### Search over strain along [11-20] under uniaxial stress for a chosen mean nearest-neighbour distance of AlBPN (P-6m2)

Search over strain along [11-20] under uniaxial stress for AlBPN (P-6m2): the mean nearest-neighbour distance should come to 1.796 Å within 0.002 Å. Calculations: LDA, CP2K 2026.2. Only the settings -4.5, -3, -1.5 and 0 % are open for runs.

Starting at 0 %, the result is 1.808 Å. Current value: too high. It is known that stretching a crystal usually moves its atoms apart. This points to −3 % as the next setting, and it gives 1.786 Å.

A straight line through the last two runs reaches the target at about −1.6 %. Nearest available setting: −1.5 %, giving 1.797 Å. This meets the target within the tolerance, and no further runs are needed.